**Ionisation energy among films that contain antimony**

Among 9 films that contain antimony, the one sought has an ionisation energy of 5.040 eV, allowing 0.040 eV. Its ionisation energy is obtained candidate by candidate with PBEsol in GPAW.

Earlier calculations give the mean nearest-neighbour distance of each candidate, as listed below.

\begin{tabular}{lrrr}
\hline
candidate & crystal structure & film & mean nearest-neighbour distance (Å) \\
\hline
GaBSb2(11-20) & P3m1 & 4.0 Å & 2.29 \\
GaIn2Sb3(11-20) & P3m1 & 6.8 Å & 2.73 \\
Ga4InSb2As3(010) & Cm & 8.4 Å & 2.51 \\
CaZn2Sb2(11-20) & P-3m1 & 8.8 Å & 2.74 \\
GaBSbAs(11-20) & R3m & 7.7 Å & 2.19 \\
GaSb(11-20) & wurtzite & 6.5 Å & 2.63 \\
Na3Sb(0001) & P6\_3/mmc & 18.9 Å & 3.09 \\
Ga3SbAs2(11-20) & P3m1 & 6.2 Å & 2.49 \\
Cd4SbPCl2(11-20) & – & 9 Å, Sb at the surface & 2.54 \\
\hline
\end{tabular}

In earlier results for films that contain antimony, crystals whose mean nearest-neighbour distance is larger mostly had a lower ionisation energy. The search follows this rule within the family.

GaSb(11-20) comes first. Its ionisation energy is 4.963 eV. The value is below the target. A candidate with a smaller mean nearest-neighbour distance, Cd4SbPCl2(11-20) at 2.54 Å, gives 5.050 eV. This crystal matches the target of 5.040 eV and is the one that was looked for. The search ends after two runs.